At which biaxial strain in the (001) plane does the density of SiO2 (rutile) reach 4.27 g/cm³, within 0.01 g/cm³? We answer this with calculations using BKS in LAMMPS. For this question, the set of allowed settings is fixed: -0.75, 0, +0.75 and +1.5 %.

Starting at 0 %, the calculation gives 4.36 g/cm³.

The next run uses +1.5 % and gives 4.27 g/cm³. This choice follows from two facts: the value so far is too high, and stretching a crystal usually lowers its density. This lies within the tolerance around the target, and the search is complete after two runs.